This section searches 9 crystals that contain magnesium for a minimum direct gap of 2.47 eV within 0.20 eV, calculating one candidate after another with PBE0@PBE in GPAW. Before the calculations reported here, each structure was relaxed using PBE.

Known mean atomic mass of the candidates:

```
candidate,mean atomic mass (u)
MgPb4Se2S3 (Cm),110.7
Mg3PbF8 (Pm-3m),36.0
CaMgF4 (Cmcm),23.4
Mg2C2S3O3 (C2),21.7
MgZnCd2Te4 (Cm),103.1
MgZnHgTe3 (P3m1),112.2
MgCdS2 (R-3m),50.2
MgCdSeS (Pmm2),61.9
Mg5HgO6 (C2/m),34.8
```

The choice is guided by earlier results for crystals that contain magnesium, in which a higher mean atomic mass was mostly accompanied by a smaller minimum direct gap. MgCdS2 is calculated first. Its minimum direct gap is 3.21 eV. Since the value lies above the target, MgCdSeS is chosen for its higher mean atomic mass of 61.9 u. It yields 3.14 eV. Too high. Next: MgZnCd2Te4, with a higher mean atomic mass (103.1 u). Result: 2.42 eV. The tolerance is met, and this crystal is the one looked for. The search took three runs.